For a set of 11 crystals of space group Cm, a candidate with a transverse speed of sound of 4.2 km/s, within 0.1 km/s, was sought. The calculations were performed with MACE 0.3.16 and MACE-MPA-0, one candidate at a time. For each candidate, the volume per atom obtained in earlier calculations is summarized in the table below.

<table>
<tr><th>candidate</th><th>volume per atom (Å³)</th></tr>
<tr><td>Zr2HfTi3N6</td><td>10.9</td></tr>
<tr><td>TaNbAl2O8</td><td>12.4</td></tr>
<tr><td>AlGa3SbAs3</td><td>25.0</td></tr>
<tr><td>CaMg5Se6</td><td>28.4</td></tr>
<tr><td>Ge2Sn2TeSe3</td><td>27.3</td></tr>
<tr><td>CdCu2SiTe3Se</td><td>27.5</td></tr>
<tr><td>Ta3AsP2</td><td>16.1</td></tr>
<tr><td>Si7Ge8Sn</td><td>22.5</td></tr>
<tr><td>CdCu2SnSeS3</td><td>22.6</td></tr>
<tr><td>Ge3Pb</td><td>27.5</td></tr>
<tr><td>Ga2Cd3SnO8</td><td>13.4</td></tr>
</table>

Candidates were selected with the help of earlier results for crystals of space group Cm, which show that a larger volume per atom mostly coincides with a lower transverse speed of sound. The first candidate was CdCu2SiTe3Se, for which a transverse speed of sound of 1.9 km/s was obtained. As the value was too low, Zr2HfTi3N6 was taken next because of its smaller volume per atom of 10.9 Å³. A value of 4.2 km/s was obtained. Since this result lies within the tolerance, the search was concluded with this crystal.